We want to find the strain along [010] under uniaxial stress at which HfO2 (P2_1/c) has a mean nearest-neighbour distance of 2.0700 Å, give or take 0.0008 Å. The runs use PET-OMAD-S in UPET 0.3.1. Calculations are possible at -3, -1.5, 0, +1.5 and +3 %, and at no other settings.

At 0 %, the first calculation comes out at 2.0637 Å. We know that stretching a crystal usually moves its atoms apart. With the current value too low, the workflow steps to +3 % and obtains 2.0716 Å. The results at 0 % and +3 % lie on either side of the target. A run at +1.5 %, between them, gives 2.0696 Å. Since the value is within the tolerance, the workflow stops at this point.